At what share of Ca replaced by Pb does CaS (rock salt) reach a Debye temperature of 283.5 K, to within 10.0 K? To find out, we run PBEsol calculations in VASP 6.6.1 at several settings. The set of settings that can be run is fixed to 0, 25, 50, 75 and 100 %.

To begin, we calculate at 0 %. The result is 462.5 K. With the first run at the end of the range already too high, every remaining candidate lies on one side. The workflow picks 50 % and obtains 289.4 K. Since the value is within the tolerance, the workflow stops at this point.